### A search through crystals that contain selenium for a given band gap

This search aims to find which of 12 crystals that contain selenium reaches a band gap of 0.186 eV, to within 0.040 eV. The calculations use PBE in GPAW, one crystal after another. Previous calculations supply the starting point here, namely the formation energy of each candidate:

```
candidate        structure  formation energy (eV/atom)
CdSe           zinc blende                      −0.630
ZnAg2SiSe4             I-4                      −0.384
Be2TeSe                 Cm                      −0.558
Mg6ZnCdSe8            C2/m                      −1.026
Au2As2TeSe2S3           Cm                       0.034
Sn6Se5S               P2/m                      −0.421
Ge6SeS5               C2/m                      −0.219
Cs4TeSe5                Cm                      −0.854
In3Ge2BiSe8           C222                      −0.282
MgCd3Se4             P-43m                      −0.785
Cd3CoSe3S             Amm2                      −0.423
GaHgSe2              I-42m                      −0.258
```

For crystals that contain selenium, previous calculations show that those with a higher formation energy usually have a smaller band gap, and the search makes use of this trend. The search starts with Ge6SeS5, which gives 0.000 eV. The value lies below the target. A lower formation energy is needed, and GaHgSe2, with −0.258 eV/atom, gives 0.224 eV. This result is close enough to the target of 0.186 eV, which makes this crystal the one sought.